This section searches for the share of N replaced by As that gives CaMg2N2 (P-3m1) a lattice parameter c of 7.0217 Å, within 0.0400 Å, using PET-MAD-S 1.6 in UPET 0.3.1. Runs are limited to 0, 25, 75 and 100 %, and no other setting can be chosen.

A first run at 0 % yields 6.0592 Å.

With the first result too low and the first setting already at the edge of the range, there is only one direction left to search. Running 25 % next gives 6.4238 Å.

From a straight line through the last two points, the target should lie near 66 %. The nearest setting we can use is 75 %, and it gives 7.0237 Å.

With that, the target is reached within the tolerance and the workflow stops.

The runs from this workflow are gathered in the table below, in the order of execution.

| share replaced (%) | c (Å) |
|---|---|
| 0 | 6.0592 |
| 25 | 6.4238 |
| 75 | 7.0237 |